## Target band gap among crystals that contain gallium

The question is which of 14 crystals that contain gallium has a band gap of 1.413 eV, within 0.100 eV. The band gap is calculated for one candidate at a time with PBE in FLEUR. Prior to these calculations, the structures were relaxed with LDA. Known values of mean atomic mass for all candidates are given in the following table.

```
candidate      structure  mean atomic mass (u)
AlGaO3               R3c                    29
AlGaS3               R3c                    39
GaSi         zinc blende                    49
GaP          zinc blende                    50
GaAlAs2           Pmc2_1                    62
Al3GaIn2N6          P3m1                    39
GaSi               I-4m2                    49
AlGa2InS6             R3                    47
BaGaO2F           P4/mmm                    52
La2ZnGaAg4          R-3m                   106
GaInAs2              R3m                    84
Ba2ScGaO4F2       I4/mmm                    49
Ga3AlN4               Cm                    37
GaCuO2          P6_3/mmc                    41
```

Previous calculations on crystals that contain gallium mostly show a smaller band gap for those with a higher mean atomic mass. The search was guided accordingly.

First, GaInAs2 is tried, giving 0.000 eV. Too low a value is found, so the search moves to a lower mean atomic mass. For GaAlAs2, with 62 u, 1.137 eV is obtained. Following a straight line through the last two results, a mean atomic mass of about 57 u should fit. BaGaO2F, with 52 u, is the nearest remaining and gives 1.387 eV. The target of 1.413 eV is met within the tolerance, so this crystal is the one that was looked for.